Selecting among crystals of the CsCl type by density

This section identifies which of 8 crystals of the CsCl type reaches a density of 2.303 g/cm³ to within 0.200 g/cm³. Each candidate is calculated in turn with HSE06 in the unnamed code.

The mean atomic mass, known beforehand for all candidates, is given in the table below.

```json
[
  {"candidate": "PbSe", "mean atomic mass (u)": 143.1},
  {"candidate": "SnTe", "mean atomic mass (u)": 123.2},
  {"candidate": "MgB", "mean atomic mass (u)": 17.6},
  {"candidate": "KCl", "mean atomic mass (u)": 37.3},
  {"candidate": "GaF", "mean atomic mass (u)": 44.4},
  {"candidate": "SiO", "mean atomic mass (u)": 22.0},
  {"candidate": "MgSe", "mean atomic mass (u)": 51.6},
  {"candidate": "SnO", "mean atomic mass (u)": 67.4}
]
```

Among crystals of the CsCl type, a higher mean atomic mass mostly goes with a higher density, according to earlier results. The search uses this trend. SnO is calculated first and gives a density of 7.547 g/cm³. Since the result exceeds the target, the next candidate has a lower mean atomic mass. This is MgB (17.6 u), which gives 2.419 g/cm³. With a result matching 2.303 g/cm³, this crystal is the one sought, identified after two runs.